Here's the question. At what biaxial strain in the (0001) plane does the volume per atom of AlGa2In2Sb5 (R3m) reach 31.2 Å³, within 0.1 Å³? We answer it with r2SCAN calculations in the unnamed code. Runs are possible at -0.75, 0, +0.75 and +1.5 %. That's the full list.

We start at 0 %. That gives 31.5 Å³. So far the value is too high. We know that stretching a crystal usually gives it more volume. So the next setting is -0.75 %. It gives 31.2 Å³. Close enough to 31.2 Å³. We can stop.